**Which of the films with (10-10) faces reaches a target maximum atomic spin moment**

Among 11 films with (10-10) faces, we look for a crystal whose maximum atomic spin moment equals 1.92 μB within 0.07 μB. Each candidate is calculated in turn with PBEsol in GPAW. The table below lists the density of states near the Fermi level of each candidate from earlier calculations.

| candidate | crystal structure | film | DOS within 0.2 eV of the Fermi level (states/eV per atom) |
|---|---|---|---|
| CoCu(10-10) | P-3m1 | 8.6 Å | 0.7 |
| HfMnGe(10-10) | P-62m | 5.7 Å | 0.9 |
| Fe3Se2S(10-10) | – | 10 Å, S at the surface | 1.2 |
| Mn3Sb2P(10-10) | – | 10 Å, P at the surface | 0.7 |
| CoPd(10-10) | NiAs type | 4.6 Å | 1.4 |
| Ga2Fe5Ge3(10-10) | – | 7 Å, Ga at the surface | 0.8 |
| Cr3Te2Se(10-10) | – | 10 Å, Se at the surface | 0.6 |
| CrTe(10-10) | NiAs type | 3.5 Å | 0.3 |
| CoPdSn2(10-10) | P-3m1 | 3.4 Å | 1.2 |
| Mn3FeTe4(10-10) | P-3m1 | 10.6 Å | 0.8 |
| MnInCu4(10-10) | P6_3mc | 8.4 Å | 0.4 |

For films with (10-10) faces, earlier results link a higher density of states near the Fermi level to a smaller maximum atomic spin moment in most cases, which directs the search.

For Mn3FeTe4(10-10), the first candidate, we obtain a maximum atomic spin moment of 3.58 μB. Since the result is too high, the next candidate has a higher density of states near the Fermi level. For CoPd(10-10) (1.4 states/eV per atom), we obtain 1.96 μB. The result identifies this crystal as the one sought.